Adjusting the biaxial strain in the (0001) plane to bring SiC (P3m1) to a target volume per atom

Aim: find the biaxial strain in the (0001) plane at which SiC (P3m1) has a volume per atom of 10.827 Å³ (tolerance 0.030 Å³). Method: r2SCAN+D4, run in VASP. The available settings are -1.5, -0.75, 0, +0.75 and +1.5 %. No runs are possible between or beyond them.

Starting at 0 % gives 10.669 Å³.
+0.75 % next, because the value is too low and stretching a crystal usually gives it more volume. Result: 10.815 Å³.
This is close enough to 10.827 Å³, so the search ends here, after two runs.